I have 10 crystals of space group P-3m1 to choose from, and I want one with a minimum optical phonon frequency of 43.3 cm⁻¹ within 3.0 cm⁻¹. I compute the minimum optical phonon frequency for one candidate at a time, with PET-OMAD-S in UPET.

The table below gives the mean nearest-neighbour distance of each candidate, as known from earlier calculations.

| candidate | mean nearest-neighbour distance (Å) |
|---|---|
| Na2HgCl3 | 2.8410 |
| Cd3Pd2 | 2.7203 |
| Bi2SO2 | 2.4471 |
| Zr2VN3 | 2.1768 |
| ZnPb2Te3 | 3.0358 |
| Ti4W5 | 2.6490 |
| Cu5PdSn6 | 2.5953 |
| CaAl2Ga2 | 2.6759 |
| Sc5InN6 | 2.2402 |
| Lu2ScZn9 | 2.8452 |

Earlier results for crystals of space group P-3m1 show that those with a larger mean nearest-neighbour distance mostly have a lower minimum optical phonon frequency, and I used this to guide my choice.

The first calculation, for Cu5PdSn6, gives 47.9 cm⁻¹. Above target, so the next candidate is Ti4W5, with a larger mean nearest-neighbour distance of 2.6490 Å. It gives 60.6 cm⁻¹. Against the rule of thumb, Ti4W5 took the result further from the target. The mean nearest-neighbour distance is clearly not the only factor, and the search goes on. Since the result is too high, I moved to Cd3Pd2, whose mean nearest-neighbour distance is larger at 2.7203 Å. The result is 81.7 cm⁻¹. For Cd3Pd2 the value moved the wrong way, contrary to what the rule of thumb suggests. So the mean nearest-neighbour distance does not decide everything, and I carry on. Since the result is too high, I moved to ZnPb2Te3, whose mean nearest-neighbour distance is larger at 3.0358 Å. The result is 15.9 cm⁻¹. Drawing a straight line through the two latest results suggests a mean nearest-neighbour distance of roughly 2.9044 Å. The closest remaining crystal is Lu2ScZn9, at 2.8452 Å, which yields 42.8 cm⁻¹. With 42.8 cm⁻¹ for Lu2ScZn9, the target of 43.3 cm⁻¹ is met. In all I made five runs.